### Matching a target formation energy within a set of crystals that contain scandium

Target: a formation energy of −0.456 eV/atom, within 0.100 eV/atom, among 10 crystals that contain scandium. Each candidate is calculated in turn with PBEsol in SIESTA 5.4.2.

Earlier calculations give the following values of volume per atom for the candidates.

| candidate | structure | volume per atom (Å³) |
|---|---|---|
| Sc2Ga2SiO8 | C2/m | 11.559 |
| CsSc2P2 | I4/mmm | 29.292 |
| Sc3InO6 | Cm | 12.287 |
| ScAlO3 | R-3c | 9.450 |
| Sc6AlInN8 | Pmm2 | 11.076 |
| ScTaPb2O6 | Amm2 | 13.534 |
| ScZr3HfAlN2 | P3m1 | 16.849 |
| ScAl | CsCl type | 18.910 |
| Sr2ScTaO6 | R-3 | 12.981 |
| La2YScO6 | P-3m1 | 15.933 |

Among crystals that contain scandium, a larger volume per atom has mostly gone with a higher formation energy in earlier results. The choice is guided by this. Sc3InO6 is calculated first. Its formation energy comes out as −3.130 eV/atom. To bring the result up, ScAl is calculated next, with a larger volume per atom of 18.910 Å³. It gives −0.464 eV/atom. This crystal is the one sought, and the search ends.